# TiSn3Te4S4 (R3m): density against biaxial strain in the (0001) plane

At which biaxial strain in the (0001) plane does the density of TiSn3Te4S4 (R3m) reach 5.27 g/cm³, to within 0.01 g/cm³? Calculations with PBEsol in VASP 6.6.1 answer this. The choice is restricted to -2.4, -1.6, -0.8 and 0 %.

A first run is made at 0 %. It gives 5.22 g/cm³. So far the result is too low. It is known that stretching a crystal usually lowers its density. The search therefore moves to -0.8 %, which gives 5.27 g/cm³. This lies close enough to the target of 5.27 g/cm³, and the search stops after two runs.